Volume per atom among crystals of space group Cc that contain arsenic

The task is to find a crystal with a volume per atom of 24.559 Å³, within 0.300 Å³, among 11 crystals of space group Cc that contain arsenic. The volume per atom of each candidate is computed separately with PBEsol in VASP. For all candidates, the mean atomic mass is available beforehand:

```
candidate   mean atomic mass (u)
Nb2AsP                      72.9
AlBiAsP                     85.5
Al3AsP2                     36.3
Ga3AsP2                     57.7
AlGa2As3                    65.2
Mg2In4SbAs                  88.1
Ga3As2N                     62.2
AlGaInAs3                   72.7
Al3InAs4                    61.9
In3AsP2                     80.2
LiAsSe2                     60.0
```

For crystals of space group Cc that contain arsenic, earlier results indicate that the volume per atom is mostly larger where the mean atomic mass is higher. The choice of candidates follows this trend.

The first run concerns Nb2AsP and gives 16.325 Å³. The result is below target, so a higher mean atomic mass is called for. Mg2In4SbAs has 88.1 u and comes out at 24.561 Å³. The search therefore ends with this crystal.